Problem: for GaAs (zinc blende), which thickness of a film with (110) faces brings the ionisation energy to 5.269 eV within 0.006 eV? Each trial is an HSE06@PBE calculation in GPAW 26.7.0. The geometries come from an earlier relaxation with another method, r2SCAN. We may compute the crystal at 6, 8, 10.1 and 12.1 Å and at no other setting.

Run 1, at 6 Å, gives 5.394 eV. Since the first run sat at the end of the range and came out too high, the search can move in one direction only. Step: 10.1 Å, giving 5.284 eV. Still short of the target in the right direction, we move further to 12.1 Å. It yields 5.268 eV. This is within the tolerance, and the search stops here, after three runs.